**Looking through films with (010) faces for a given electron affinity**

We have 10 films with (010) faces and want one whose electron affinity is 3.97 eV, plus or minus 0.10 eV. One candidate at a time, we calculate it with optB88-vdW in CP2K 2026.2. Earlier calculations give us the band gap for each candidate. They are collected here:

```
candidate         crystal structure                    film  band gap (eV)
SnS(010)                       Pnma                   8.0 Å            1.1
HfSnO4(010)                       –   7 Å, O at the surface            2.2
LaCO(010)                      C2/m                   7.9 Å            3.0
Hf3Sn3Se4O8(010)                  –  7 Å, Se at the surface            0.4
Al4SbAs2P(010)                   Cm                  10.2 Å            1.0
Si3Sn(010)                     Fmm2        14.5 Å, H-capped            0.7
ZrTiO4(010)                P2_12_12                  12.8 Å            2.7
Li2O(010)                      Pnma                   9.3 Å            2.4
RbAuI3(010)                    C2/m                  11.8 Å            0.6
PtI2(010)                    P2_1/c                  12.8 Å            0.4
```

So for films with (010) faces, the earlier results suggest a rule: when the band gap is larger, the electron affinity is mostly smaller. We use that to pick candidates.

1. For the first run we take Hf3Sn3Se4O8(010) and get 5.51 eV.
2. The value is above the target, so we move to Al4SbAs2P(010), with its larger band gap of 1.0 eV. It gives 4.31 eV.
3. A linear estimate from the last two results points to a band gap of roughly 1.2 eV. So we take SnS(010), whose band gap is 1.1 eV, and get 4.00 eV.

So this crystal is the match, and the search ends after three runs.